At which biaxial strain in the (010) plane does the mean nearest-neighbour distance of VCu3Se2S2 (Cmm2) come to 2.305 Å, within 0.001 Å? We answered this with PBE calculations in SIESTA 5.4.2. Only -2.4, -1.2, 0, +1.2 and +2.4 % are available as settings for the runs.

A first calculation at 0 % yields 2.302 Å. The current result is too low. Because stretching a crystal usually moves its atoms apart, the search moved to +2.4 %, which gave 2.309 Å. A straight line through the last two runs points to about +1.0 %. The run at +1.2 %, the nearest setting, gives 2.305 Å. This is within the tolerance, and the search ends.